The task is to find the pressure at which Hf2GeSnO8 (Immm) has a density of 8.14 g/cm³, within 0.02 g/cm³. The runs use MACE-MPA-0 in MACE 0.3.16. Runs can be made only at 0, 2.5, 5, 7.5 and 10 GPa. Settings in between cannot be run.

The first run is at 0 GPa. It gives 7.84 g/cm³. Because pressure raises the density and the current value is too low, the next setting to try is 5 GPa. This yields 8.04 g/cm³. By a linear estimate the target lies near 7.5 GPa. The nearest setting available is 7.5 GPa. Result: 8.14 g/cm³. This lies within the tolerance. The search ends.

All runs are collected below. They appear in the order in which they were made.

```
pressure (GPa)	density (g/cm³)
0	7.84
5	8.04
7.5	8.14
```